# Mean nearest-neighbour distance of Si (diamond) as a function of biaxial strain in the (001) plane

We search for the biaxial strain in the (001) plane that brings the mean nearest-neighbour distance of Si (diamond) to 2.360 Å ± 0.001 Å, using Tersoff in LAMMPS. Only -1, 0, +1 and +2 % can be used as settings for the runs.

We start at 0 % and obtain 2.352 Å. The search moves to +2 %, because the value is too low and stretching a crystal usually moves its atoms apart. The result there is 2.367 Å. By a linear estimate, the target lies at about +1.1 %. The next run uses +1 %, the nearest available, and gives 2.360 Å. With the result this close to 2.360 Å, within the tolerance, no further runs are needed. The search took three runs.